# Dependence of the lattice parameter a of Sc3AlN4 (Pmmm) on share of Sc replaced by In

At which share of Sc replaced by In does the lattice parameter a of Sc3AlN4 (Pmmm) come to 3.2014 Å, within 0.0040 Å? The question is addressed by calculations with MACE-MPA-0, carried out in MACE 0.3.16. Calculations are available only at 0, 33.3, 66.7 and 100 %, so the question can be answered only for these settings.

For the first run, at 0 %, the value obtained is 3.1210 Å.

Because the opening run at the extreme end of the range already produced a value below the target, the search could move in one direction only. At 33.3 % the result was 3.1394 Å.

Since the last step did not go far enough, the setting is moved further in the same direction, to 66.7 %, where the result is 3.1882 Å.

Although the last step went the right way, it fell short, so the next run is made further on at 100 %. It yields 3.2020 Å.

That value is acceptable, and the search is complete.